We seek the pressure at which Ba2YCu3O8 (P4/mmm) has a lattice parameter a of 3.835 Å, to within 0.002 Å, and we use r2SCAN in VASP to find it. The setting must come from the list 0, 2, 4 and 8 GPa, as these are the only values at which a run is possible.

The first run, at 2 GPa, gives 3.872 Å.

So far the value is too high. Given that pressure usually shortens the lattice parameters, the search turns to 4 GPa, where the calculation yields 3.859 Å.

The last two runs, joined by a straight line, point to roughly 7.7 GPa. We choose 8 GPa, the nearest available setting, and find 3.835 Å.

The value falls within the tolerance, which concludes the search.